**Finding a target effective hole mass among crystals that contain gallium**

The task: among 9 crystals that contain gallium, find a crystal with an effective hole mass of 0.341 mₑ, within 0.020 mₑ. VASP with r2SCAN calculates one candidate after another.

The following table collects the band gap of the candidates, as earlier calculations give it.

```
candidate  structure  band gap (eV)
AlGa6Sb7        Imm2           0.58
Ga6SbAs5        P31m           0.55
AlGa3SbP3       Pmm2           1.04
GaAl3As4          Cc           1.79
GaSnBO4         Pnma           3.39
Sc4GaN5         R-3m           0.75
Sc3AlGaN5       I4mm           0.74
Ga2CuPS2       I-4m2           0.78
AlGa2As3          Cc           1.41
```

To choose among the candidates, the search uses what earlier results show for crystals that contain gallium, namely that a larger band gap mostly comes with a larger effective hole mass.

The search starts with Ga2CuPS2, whose effective hole mass comes out as 0.405 mₑ.

This is too high, so the next candidate has a smaller band gap: Sc3AlGaN5, with 0.74 eV. It gives 0.343 mₑ.

So the search ends here, with the crystal it looks for.